At which thickness of a film with (010) faces does the band gap of TaNbO5 (Cm) reach 2.30 eV, within 0.01 eV? Calculations with PBEsol in SIESTA 5.4.2 answer this. The geometries are those obtained by relaxing each crystal with PBE. Runs can only be done at 3.9, 5.8, 7.7 and 9.6 Å. Nothing in between is available.

We start at 5.8 Å and obtain 2.33 eV. With the value too high and no trend from one run, the next calculation at 3.9 Å gives 2.60 eV. Since the last step led away from the target, we go to the other side, to 7.7 Å, and obtain 2.31 eV. That is close enough to the target of 2.30 eV, so the search stops here after three runs.